**Lattice parameter c of Ge3SnO8 (C2/m) as a function of share of Ge replaced by Si**

We search for the share of Ge replaced by Si that brings the lattice parameter c of Ge3SnO8 (C2/m) to 4.3790 Å within 0.0070 Å, using rigid-ion Morse in LAMMPS. We can run calculations only at 0, 33.3, 66.7 and 100 %.

We start at 0 % and obtain 4.5135 Å. The search opens at the extreme end of the range, and the result there is too high. That leaves settings on one side only. We run 66.7 % next and obtain 4.4332 Å.

We need to go further in the same direction and run 100 %, which returns 4.3799 Å. That meets the target of 4.3790 Å within the tolerance, and the search stops.